## Which number of layers gives BP (P6_3/mmc) the electron affinity we want?

The task is to find the number of layers at which BP (P6_3/mmc) has an electron affinity of 4.911 eV, within 0.050 eV. I use rev-vdW-DF2 in Quantum ESPRESSO for the calculations. I can only run the calculations at 1, 2, 3 and 5 layers, so the answer must be picked from these settings.

Starting at 3 layers, I obtain 5.125 eV.

I am above the target and do not yet know in which direction to go. At 2 layers I get 4.908 eV. This meets the target of 4.911 eV within the tolerance, and the search stops.